The aim is to find which of 8 crystals of space group P-3m1 has an elastic constant C12 of 27.68 GPa, within 0.40 GPa. The elastic constant C12 is calculated for one candidate at a time with PBE+D3(BJ) in the unnamed code.

Earlier calculations give the following values of mean nearest-neighbour distance for the candidates.

| candidate | mean nearest-neighbour distance (Å) |
|---|---|
| W2Se3S | 2.49 |
| Ti2SnS6 | 2.47 |
| HfSnS4 | 2.56 |
| HfSnTe4 | 2.91 |
| HfTiS4 | 2.48 |
| HfSnSe4 | 2.70 |
| Sc2SeS2 | 2.45 |
| HfTiSe4 | 2.61 |

The choice was guided by earlier results for crystals of space group P-3m1, among which those with a larger mean nearest-neighbour distance mostly have a lower elastic constant C12.

1. HfSnSe4 is calculated first, with a result of 25.78 GPa.
2. The result is below the target, so we choose a crystal with a smaller mean nearest-neighbour distance, namely HfTiSe4 (2.61 Å). It gives 22.35 GPa.
3. Contrary to the rule of thumb, the result for HfTiSe4 is further from the target. This means the mean nearest-neighbour distance is not all that counts, and another candidate is needed. Since the value is too low, the next candidate is HfTiS4, with a smaller mean nearest-neighbour distance of 2.48 Å. Its result is 27.54 GPa.

The search stopped here, since this crystal gives the required value within the tolerance.